Crystals that contain platinum: looking for a chosen minimum direct gap

Using PBE0@PBE in GPAW, we go through 8 crystals that contain platinum one by one, looking for a minimum direct gap of 1.946 eV within 0.020 eV. The geometries come from an earlier relaxation with rev-vdW-DF2.

We already have the mean atomic mass for all candidates, as listed below.

<table>
<tr><th>candidate</th><th>mean atomic mass (u)</th></tr>
<tr><td>PdPtSe2S2 (P-1)</td><td>87.26</td></tr>
<tr><td>PtI2 (P2_1/c)</td><td>149.63</td></tr>
<tr><td>PdPtS4 (P2_1/c)</td><td>71.62</td></tr>
<tr><td>PtSnS4 (C2/m)</td><td>73.67</td></tr>
<tr><td>PtSn3Se8 (C2/m)</td><td>98.58</td></tr>
<tr><td>HfPtSe2S2 (P3m1)</td><td>99.27</td></tr>
<tr><td>PdPtSe4 (P2_1/c)</td><td>102.90</td></tr>
<tr><td>PtGeO2 (P4mm)</td><td>74.93</td></tr>
</table>

Earlier results for crystals that contain platinum show that those with a higher mean atomic mass mostly have a smaller minimum direct gap, which helps choose where to look next.

1. The search begins with PdPtSe2S2. Its minimum direct gap is 2.260 eV.
2. The result is too high, so the next mean atomic mass should be higher. PdPtSe4 has 102.90 u. It gives 1.940 eV.

So this is the one, and no further candidates need checking.